**Finding the right biaxial strain in the (100) plane for the mean nearest-neighbour distance of Cu2HgGeS4 (I-42m)**

In this part we want to find the biaxial strain in the (100) plane at which the mean nearest-neighbour distance of Cu2HgGeS4 (I-42m) reaches 2.2876 Å, within 0.0009 Å. To answer this we ran calculations with HSE12+SOC in the unnamed plane-wave code. The calculations could be done at -2, -1, 0, +1 and +2 % only.

At 0 %, the result is 2.2966 Å.
So far the value is too high. We know that stretching a crystal usually moves its atoms apart, so the next step was −2 %, which gave 2.2871 Å.
We stopped here, since this result is within the tolerance. In total the search took two runs.
Between the runs we made, exactly 2.2876 Å should be reached near −1.89 %.